A volume per atom of 17.31 Å³, with a tolerance of 0.70 Å³, is to be found among 14 crystals of space group Cm. Each candidate is calculated separately with LDA in the unnamed code. The following table lists the mean atomic mass of the candidates, which is known beforehand.

| candidate | mean atomic mass (u) |
|---|---|
| La3LuO6 | 69 |
| Ga3B3Sb5As | 77 |
| AlGa2InSb3As | 90 |
| B4P3N | 19 |
| Al5GaAs3P2N | 42 |
| Si2Ge9Sn | 69 |
| Si4Ge3C | 43 |
| Nb4AsP3 | 67 |
| Cd3Hg2Te3S2 | 119 |
| Ge2Sn2Te3Se3 | 100 |
| MgCd2Hg2Te3S2 | 110 |
| Mg3Al3Cd | 38 |
| Mg3Al2Cd2 | 50 |
| HfTi2WO8 | 49 |

Among crystals of space group Cm, mean atomic mass and volume per atom mostly rise together according to earlier results. This trend was used to pick the next candidate.

For B4P3N, taken as the first candidate, 9.90 Å³ is obtained. This is too low, so a crystal with a higher mean atomic mass is taken next: Mg3Al2Cd2, with a mean atomic mass of 50 u. It gives 19.23 Å³. A linear estimate from the last two results places the target near a mean atomic mass of 44 u. The closest remaining candidate is Si4Ge3C, at 43 u, which gives 17.57 Å³. This crystal is thus the one that was sought, found after three runs.